Which of the crystals of space group R32 has the wanted elastic constant C12

The goal is to find which of 11 crystals of space group R32 has an elastic constant C12 of 160.3 GPa, within 6.0 GPa. The elastic constant C12 is calculated with rigid-ion Morse in LAMMPS 22 Jul 2025, one candidate at a time. The next table shows one value per candidate. It is the volume per atom, taken from earlier calculations.

| candidate | volume per atom (Å³) |
|---|---|
| GeO2 | 20.3 |
| ScAlO3 | 10.1 |
| ZnSnO3 | 11.1 |
| MnSnO3 | 12.0 |
| ZnSiO3 | 9.0 |
| Ca6Ti2ZnCoO12 | 12.1 |
| MgSiO3 | 9.1 |
| AlFeO3 | 8.9 |
| SiO2 | 16.2 |
| MgGeO3 | 9.8 |
| ScFeO3 | 10.7 |

Among crystals of space group R32, a larger volume per atom mostly goes with a lower elastic constant C12. This is known from earlier results. It helps us choose the next candidate.

I started with SiO2. The calculation gives 35.2 GPa. This result is too low. So the next candidate should have a smaller volume per atom. I chose ZnSiO3, with a volume per atom of 9.0 Å³. It gives 187.6 GPa. Following a linear estimate, the target should lie at a volume per atom of about 10.3 Å³. No remaining crystal is closer to this than ScAlO3, at 10.1 Å³. Its result is 181.2 GPa. The last result is above the target. So I looked for a larger volume per atom. ZnSnO3 has a volume per atom of 11.1 Å³ and gives 112.8 GPa. I drew a straight line through the last two results. It meets the target at a volume per atom of roughly 10.4 Å³. ScFeO3 is nearest to this, with 10.7 Å³, and gives 162.3 GPa. The result lies within the tolerance. This crystal is the answer, found after five runs.